Using PBEsol in VASP, I searched for the biaxial strain in the (001) plane at which the volume per atom of CrPO4 (Cmcm) equals 9.909 Å³, within a tolerance of 0.040 Å³. As it stands, we can compute results at -3, -1.5, 0, +1.5 and +3 % and at no other settings.

At 0 %, the first calculation gave 10.239 Å³. With the result too high, I relied on the fact that stretching a crystal usually gives it more volume. That points towards -3 %, which gave 9.896 Å³.

As this is within the tolerance, no further runs were needed. The search took two runs in total. If one interpolates between the runs, a value of exactly 9.909 Å³ corresponds to about -2.89 %.